A band gap of 1.00 eV, to within 0.08 eV, is the aim of a search among 10 crystals that contain indium. Candidates are calculated one at a time with PBEsol in Quantum ESPRESSO. For each candidate, the volume per atom from earlier calculations is shown in the table.

```
candidate	volume per atom (Å³)
In4Au (C2/m)	23.97
InBi (R-3m)	28.48
LiIn4F5 (R-3m)	15.13
AlIn4P5 (I-4m2)	24.25
Y2Sc4GaInN8 (Fmm2)	12.02
Ga3InN4 (P-43m)	12.30
YZn2InSi2N6 (P1)	12.00
GaInSbP (Pmm2)	26.78
InSn (NiAs type)	27.90
Sc3Zn2InO8 (R-3m)	11.96
```

It is known from earlier results for crystals that contain indium that the band gap is mostly smaller when the volume per atom is larger. The search is directed accordingly. The first candidate is Sc3Zn2InO8, for which a band gap of 2.93 eV is obtained. As the value is too high, GaInSbP is calculated next, its volume per atom being larger at 26.78 Å³. The result is 0.00 eV. This is too low, so a crystal with a smaller volume per atom is taken next: LiIn4F5, with 15.13 Å³. It gives 0.00 eV. Too low a value is obtained, so the search moves to a smaller volume per atom. For YZn2InSi2N6, with 12.00 Å³, the result is 1.89 eV. With a straight line through the last two results, the target is placed at a volume per atom of about 13.47 Å³. Of the candidates left, Ga3InN4 is nearest, at 12.30 Å³, and the result is 0.98 eV. This crystal matches the target of 1.00 eV, and the search is stopped.